Among 11 crystals of four elements, we want the one that reaches a band gap of 1.244 eV, within 0.100 eV. We compute the band gap with LDA in Quantum ESPRESSO 7.5, one crystal after another. We don't relax the structures in these runs. That step uses PBE, a different method, and happens first. The table gives the mean atomic mass of each candidate, which we know from the start:

```json
[
  {"candidate": "MnFeCoPt", "structure": "P4mm", "mean atomic mass (u)": 91.20},
  {"candidate": "Hf2NbVSi4", "structure": "Pmmm", "mean atomic mass (u)": 76.65},
  {"candidate": "Al2GaInO6", "structure": "Cm", "mean atomic mass (u)": 33.45},
  {"candidate": "GaIn4Sb4As", "structure": "R3m", "mean atomic mass (u)": 109.10},
  {"candidate": "Al4CdCuO8", "structure": "F-43m", "mean atomic mass (u)": 29.42},
  {"candidate": "TaNb3CN3", "structure": "R3m", "mean atomic mass (u)": 64.21},
  {"candidate": "Cd2SeSO8", "structure": "Amm2", "mean atomic mass (u)": 38.65},
  {"candidate": "Zr2HfTiO8", "structure": "P1", "mean atomic mass (u)": 44.73},
  {"candidate": "Ba2ZrTiO6", "structure": "P4mm", "mean atomic mass (u)": 50.97},
  {"candidate": "YSc2Al2N5", "structure": "C2/m", "mean atomic mass (u)": 30.28},
  {"candidate": "Zn2Hg2Te3Se", "structure": "Cm", "mean atomic mass (u)": 124.21}
]
```

For crystals of four elements, earlier results tell us something useful: when the mean atomic mass is higher, the band gap is mostly smaller. So we let the mean atomic mass steer the search.

First up is Zn2Hg2Te3Se. It comes out at 0.000 eV. Too low. We move to a lower mean atomic mass and take MnFeCoPt, whose mean atomic mass is 91.20 u. It gives 0.000 eV. That lands too low. We choose Ba2ZrTiO6, which has a lower mean atomic mass of 50.97 u, and get 1.730 eV. We take a linear estimate through the last two results: a mean atomic mass of about 62.27 u. The best match left is TaNb3CN3, at 64.21 u, which gives 0.000 eV. Look at what the four runs give us. Together with the search rule, they say the crystal we want has a mean atomic mass between 50.97 u and 64.21 u, with 1.244 eV as the aim. No candidate we have not tried yet lands in that range, so the search stops here. The nearest value belongs to Ba2ZrTiO6, at 1.730 eV.